**Tuning the in-plane stress of BN (zinc blende) by biaxial strain in the (111) plane**

Search for the biaxial strain in the (111) plane that brings the in-plane stress of BN (zinc blende) to -11.7 GPa, within 1.0 GPa, using r2SCAN calculations in VASP 6.6.1. We are restricted to -1, -0.5, +0.5 and +1 %. Any other setting cannot be run.

The first calculation, at +1 %, comes out at 10.3 GPa. +0.5 % next, because the value is too high and more stretching needs more tensile stress. Result: 5.3 GPa. The last two runs, joined by a straight line, meet the target at roughly -1.20 %. Using -1 %, the nearest available, gives -11.3 GPa. This is close enough to -11.7 GPa, so the search ends here, after three runs.